# Target band gap for TaNO (C2/m): scan of share of Ta replaced by Nb

Calculations with HSE06@PBE in GPAW determine the share of Ta replaced by Nb that brings the band gap of TaNO (C2/m) to 3.325 eV within 0.030 eV. Structures were relaxed beforehand with PBE. Calculations can be run at 0, 25, 75 and 100 % and at no other settings.

The first run, at 75 %, gives 3.014 eV. Too low, direction unknown from one run. Second run at 25 % gives 3.337 eV. That matches 3.325 eV within tolerance, and the search stops here, after two runs.